The target is a volume per atom of 12.88 Å³ for Ru (hcp), with a tolerance of 0.03 Å³. Runs with LDA in GPAW are made at different values of the biaxial strain in the (10-10) plane until it is met. Calculations are available only at -1.5, -0.75, 0, +0.75 and +1.5 %.

At 0 %, the first calculation gives 13.00 Å³. Because stretching a crystal usually gives it more volume, the search can respond to a value that is too high in a definite way. It continues with -1.5 %. That run gives 12.74 Å³. A straight line through the last two runs reaches the target at about -0.69 %. The nearest available setting is -0.75 %, which gives 12.87 Å³. This result is within the tolerance. No further run is needed.